Searching cadmium-doped crystals that contain nitrogen for a wanted change in volume per atom

We want to find which of 12 cadmium-doped crystals that contain nitrogen has a change in volume per atom of 1.81 %, within 0.08 %. We calculate the change in volume per atom for one candidate at a time with SevenNet-0 in SevenNet. Earlier calculations give the distance to the site's neighbours of each candidate, as listed below.

```
candidate,crystal structure,defect,mean distance to neighbours (Å)
InN,wurtzite,"Cd-doped, cell of 36 atoms",2.2706
Zr2InN,P6_3/mmc,"Cd-doped, cell of 32 atoms",3.2358
AlGaInN3,P3m1,"Cd-doped, cell of 24 atoms",2.2223
Cu8AgN3,Cmmm,"Cd-doped, cell of 24 atoms",2.7034
AlGaAsN,P3m1,"Cd-doped, −1% biaxial strain in the (0001) plane, cell of 36 atoms",2.3166
YSc5N6,P-3m1,"Cd-doped, cell of 36 atoms",2.3940
AlN,zinc blende,"Cd-doped, cell of 54 atoms",2.1518
Sc3GaN4,Pmm2,"Cd-doped, cell of 32 atoms",2.3203
AlGa5N6,P3m1,"Cd-doped, cell of 48 atoms",2.1668
Sc2AlGaIn2N6,Pmm2,"Cd-doped, cell of 24 atoms",2.3750
ScAlIn2N4,P2/m,"Cd-doped, −1% biaxial strain in the (001) plane, cell of 32 atoms",2.3498
YInN2,Imm2,"Cd-doped, cell of 32 atoms",2.4826
```

For cadmium-doped crystals that contain nitrogen, earlier results link a larger distance to the site's neighbours to a smaller change in volume per atom in most cases, and this guides the choice.

The search opens with Cd-doped InN, which gives 0.83 %. With the result below the target, we turn to a smaller distance to the site's neighbours. The candidate Cd-doped AlN has a distance to the site's neighbours of 2.1518 Å and gives 1.82 %. The search stops here, after two runs, because this crystal meets the target closely enough.